What pressure brings the volume per atom of YSc2GaN4 (Cm) to 11.46 Å³, within 0.04 Å³? This was settled by calculations with PBEsol, using VASP. Runs can only be carried out at the following settings: 0, 4, 8, 12 and 16 GPa.

First, a run at 0 GPa was made, giving 11.69 Å³. Because the result so far was too high and pressure lowers the volume per atom, 4 GPa was chosen next. It gave 11.44 Å³. This agrees with the target of 11.46 Å³ within the tolerance. In total, two runs were made. From interpolation between the runs, about 3.68 GPa would be needed for exactly 11.46 Å³.